Picking a crystal by its band gap from crystals that contain gallium

Which of these 15 crystals that contain gallium has a band gap of 1.827 eV, within 0.100 eV? We calculate the band gap for one candidate at a time, using PW91 in ABINIT 10.8.3. A different method, PBEsol, was used earlier to relax the crystal structures.

We already have the mean atomic mass for all candidates, as listed here:

```
candidate,structure,mean atomic mass (u)
GaInSb2,P3m1,107
GaInO3,P6_3/mmc,47
Sr2CaGa3Ge3H3,R3,54
GaIn2P3,I-4m2,65
GaAl3N4,P3m1,26
GaIn2Sb3,I-4m2,111
YGa2BN4,Pm,37
AlGa2N3,P6_3mc,35
GaAlP2,R3m,40
Al3GaSb4,P3m1,80
GaAlSb2,P3m1,85
Ga3AsPN,P2_1,55
AlGaIn2O6,P-6m2,42
ScGa2N3,P3m1,38
ScGaInN3,P3m1,45
```

We can use a trend seen in earlier results for crystals that contain gallium. Those with a higher mean atomic mass mostly have a smaller band gap, which tells us where to look.

First we calculate ScGa2N3 and get a band gap of 2.084 eV. We are above the target, which points to a higher mean atomic mass. The next candidate is ScGaInN3, with a mean atomic mass of 45 u, and it gives 1.637 eV. With a straight line through the last two results, the target should be at a mean atomic mass of about 42 u. Nearest to that among the rest is AlGaIn2O6, at 42 u, which gives 1.888 eV. That is the crystal we wanted. The search ends here.